The question here is which of 14 crystals that contain molybdenum reaches a formation energy of -0.704 eV/atom, within 0.080 eV/atom. Candidates are calculated one after the other with PBEsol, using SIESTA.

The following table collects the volume per atom of the candidates, as found in earlier calculations.

```json
[
  {"candidate": "MoP (WC type)", "volume per atom (Å³)": 14.216},
  {"candidate": "Mg2MoC2F (P-6m2)", "volume per atom (Å³)": 12.294},
  {"candidate": "Ru3Mo (Pmmm)", "volume per atom (Å³)": 13.969},
  {"candidate": "TaWMo (Fmm2)", "volume per atom (Å³)": 16.194},
  {"candidate": "W3MoSi7Ge (I4mm)", "volume per atom (Å³)": 13.588},
  {"candidate": "NbMo (CsCl type)", "volume per atom (Å³)": 16.402},
  {"candidate": "WMoSi2Ge2 (Cm)", "volume per atom (Å³)": 14.222},
  {"candidate": "MoPbS4 (Cmmm)", "volume per atom (Å³)": 23.782},
  {"candidate": "Ti2NbMoS8 (C2/m)", "volume per atom (Å³)": 18.169},
  {"candidate": "Re3MoO12 (P4/mmm)", "volume per atom (Å³)": 13.331},
  {"candidate": "Ta2MoO8 (Cmm2)", "volume per atom (Å³)": 13.798},
  {"candidate": "CrW2MoO12 (Pmm2)", "volume per atom (Å³)": 13.568},
  {"candidate": "TiNb2MoN4 (P-3m1)", "volume per atom (Å³)": 10.219},
  {"candidate": "W2MoSi5Ge (C2)", "volume per atom (Å³)": 13.652}
]
```

Among crystals that contain molybdenum, earlier results suggest that a larger volume per atom mostly goes with a higher formation energy. The search uses this to choose the next candidate.

First, W3MoSi7Ge is calculated. Its formation energy is -0.438 eV/atom. Too high, so the next choice is Mg2MoC2F, whose volume per atom is smaller (12.294 Å³). The result is -0.634 eV/atom. This crystal fits the search, and no further candidates are needed.